This search covers 15 crystals of space group Pmmm that contain germanium. The goal is a volume per atom of 17.411 Å³, within 0.500 Å³. Each candidate is calculated in turn with PBEsol in VASP. Below is the mean atomic mass of each candidate, known before the search.

<table>
<tr><th>candidate</th><th>mean atomic mass (u)</th></tr>
<tr><td>TiNbGe2</td><td>72</td></tr>
<tr><td>Hf2TaNbGe4</td><td>115</td></tr>
<tr><td>Cs2GeSnBrCl5</td><td>71</td></tr>
<tr><td>NbV2WGe8</td><td>80</td></tr>
<tr><td>TiTaGe2</td><td>94</td></tr>
<tr><td>HfTiSiGe</td><td>82</td></tr>
<tr><td>MnGe3S4</td><td>50</td></tr>
<tr><td>W2SiGeO8</td><td>50</td></tr>
<tr><td>SrSiGePbO6</td><td>49</td></tr>
<tr><td>TiVGe2</td><td>61</td></tr>
<tr><td>Ge3SnSe4</td><td>82</td></tr>
<tr><td>CdGeB4</td><td>38</td></tr>
<tr><td>ZrSiGeSnO8</td><td>37</td></tr>
<tr><td>Ge3SnS4</td><td>58</td></tr>
<tr><td>SiGe3O8</td><td>31</td></tr>
</table>

The choice of candidate relies on earlier results for crystals of space group Pmmm that contain germanium. In those results, the volume per atom is mostly larger where the mean atomic mass is higher.

For NbV2WGe8, the first candidate, the volume per atom is 14.865 Å³. The result is below the target. The next candidate should have a higher mean atomic mass. That is TiTaGe2, at 94 u, which gives 15.861 Å³. This is too low. So a crystal with a higher mean atomic mass is next: Hf2TaNbGe4, with 115 u. It gives 17.253 Å³. Hf2TaNbGe4 meets the target with 17.253 Å³.